We want the in-plane stress of In2AsP (P-4m2) to be -1.06 GPa, within 0.20 GPa. The question is which biaxial strain in the (001) plane gives this. Calculations with PBEsol in SIESTA answer it. The runs can be done at -2.4, -1.2, +1.2 and +2.4 %. No other settings are possible.

The first run is at +1.2 %. It gives 0.94 GPa. The value so far is too high. We know that more stretching needs more tensile stress. So the next setting is -1.2 %, on the side this points to. It gives -1.03 GPa. This meets the target of -1.06 GPa within the tolerance. The search took two runs.